The aim was to find which of 10 crystals of space group Cm that contain sulfur has a minimum direct gap of 1.09 eV, within 0.06 eV. Candidates were calculated one after another using LDA in VASP 6.6.1.

The table below lists the formation energy of each candidate, taken from earlier calculations.

```
candidate      formation energy (eV/atom)
MgCu2SiSe3S                         -0.60
Cs2Cd2Sb2SeS5                       -0.72
ZnCd3S4                             -0.72
Mg2ZnSeS2                           -1.20
Zn6Te3SeS2                          -0.56
MgZn2S3                             -1.09
ZnPb2SeS2                           -0.56
Zn7Te5SeS                           -0.47
GaInS3                              -0.65
ZnCd2SeS2                           -0.68
```

Earlier results for crystals of space group Cm that contain sulfur show that those with a higher formation energy mostly have a smaller minimum direct gap. This trend guides the choice of candidates.

1. The first calculation, for MgZn2S3, gave 2.35 eV.
2. With the result above the target, we turned to Zn6Te3SeS2, whose formation energy of -0.56 eV/atom is higher. It yielded 0.95 eV.
3. A straight line through the last two results puts the target at a formation energy of about -0.61 eV/atom. Of the remaining candidates, MgCu2SiSe3S comes nearest, at -0.60 eV/atom, and it gave 1.06 eV.

It is therefore the crystal that was looked for. The search required three runs.